Which of the crystals of three elements has the wanted refractive index

We're looking among 10 crystals of three elements for one with a refractive index of 1.876, give or take 0.010. Each candidate is calculated with HLE16 in VASP, one after the other. Before these calculations, the crystal structures had already been relaxed with r2SCAN. The table below lists the minimum direct gap for every candidate, taken from earlier calculations.

| candidate | structure | minimum direct gap (eV) |
|---|---|---|
| SiC2N4 | Pn-3m | 4.83 |
| LuTaO4 | Cmc2_1 | 3.73 |
| AlAgSe2 | I-42d | 2.49 |
| AlIn3O6 | R3 | 2.83 |
| Ba2HfS4 | I4/mmm | 1.30 |
| Mg3ZnS4 | P-43m | 4.47 |
| Mg3ZnTe4 | P-43m | 2.83 |
| Mg3ZnSe4 | P-43m | 3.47 |
| GaIn3O6 | R3 | 2.50 |
| ScIn3O6 | R3 | 3.30 |

The choice is guided by earlier results for crystals of three elements, in which a larger minimum direct gap mostly came with a lower refractive index.

We start with Mg3ZnTe4, and its refractive index comes out at 2.180. The value is above the target, so we move to LuTaO4, with its larger minimum direct gap of 3.73 eV. It gives 2.096. Too high. We go to a larger minimum direct gap and take SiC2N4, whose minimum direct gap is 4.83 eV. That gives 1.526. A linear estimate from the last two results points to a minimum direct gap of roughly 4.15 eV. So we take Mg3ZnS4, whose minimum direct gap is 4.47 eV, and get 1.870. The result for Mg3ZnS4 is 1.870, which meets the target after four runs altogether.